Among 11 crystals of space group Cmmm, I look for a transverse speed of sound of 2.95 km/s within 0.10 km/s. Each candidate is calculated in turn with PET-MAD-S 1.6 in UPET. The mean nearest-neighbour distance of each candidate is known from earlier calculations and is listed in the table below.

```
candidate  mean nearest-neighbour distance (Å)
Al7Ag                                    2.820
W3S7O2                                   2.194
TiMo3                                    2.719
AgMo                                     2.636
TiAl5Ru6                                 2.587
V5Al                                     2.540
TiSi                                     2.612
NbMo3                                    2.727
YSc4InN6                                 2.215
YSc5N6                                   2.224
InAg2Sn                                  3.087
```

Among crystals of space group Cmmm, a larger mean nearest-neighbour distance has mostly gone with a lower transverse speed of sound in earlier results, and I rely on this to choose among the candidates.

YSc4InN6 is calculated first and gives 5.06 km/s. Since the value is too high, the next candidate should have a larger mean nearest-neighbour distance. I take TiMo3 (2.719 Å), which yields 2.95 km/s. The value agrees with 2.95 km/s within the tolerance, so this crystal is the answer to the search.